Biaxial strain in its plane as a control parameter for the film height of MgPbO2 (single layer)

For MgPbO2 (single layer), the biaxial strain in its plane required to bring the film height to 1.51 Å, within 0.01 Å, was established by a series of RPBE calculations with GPAW 26.7.0. The search is limited to the values -3, -1.5, 0, +1.5 and +3 %, at which calculations can be performed.

A first run at +3 % gave 1.46 Å.
The first run was performed at an end of the range of settings and fell short of the target. The remaining candidates therefore lay on one side only, and the calculation was repeated with 0 %, giving 1.55 Å.
A linear estimate from the previous two runs suggests +1.3 %. Accordingly, +1.5 % was chosen as the nearest available setting, yielding 1.51 Å.
The deviation from the target of 1.51 Å is smaller than the tolerance, and the search was stopped at this point.